The aim is to find, among 11 crystals that contain silicon, a crystal with a minimum direct gap of 1.0 eV within 0.2 eV. Candidates are calculated one after another with PBE in GPAW 26.7.0. Before these calculations, all structures were relaxed with PBEsol. The table below lists the mean atomic mass of each candidate, which is already known.

```
candidate          mean atomic mass (u)
ZrHfSi2O8 (I-4)                      38
Si4GeC5 (I-4)                        25
SiTeO4 (Cmmm)                        37
HfSi2C3 (P3m1)                       45
Zr2SiGeO8 (Cmmm)                     34
Si3Ge5 (P3m1)                        56
Si3Ge4Sn (Pmm2)                      62
ScInSi2O7 (C2)                       30
Mg3CdSiSnO8 (R3m)                    33
TiSiO4 (P6_3mc)                      23
SiGe2SnO8 (Cmmm)                     35
```

The choice here is guided by earlier results for crystals that contain silicon: a higher mean atomic mass mostly comes with a smaller minimum direct gap.

The search begins with Si3Ge4Sn. Its minimum direct gap is 0.3 eV. Since the value is too low, we turn to Si3Ge5, with a lower mean atomic mass of 56 u. The result is 0.3 eV. Too low. A lower mean atomic mass should help, so HfSi2C3 (45 u) comes next and yields 1.1 eV. The search is complete. The 1.1 eV found for HfSi2C3 lies within the tolerance.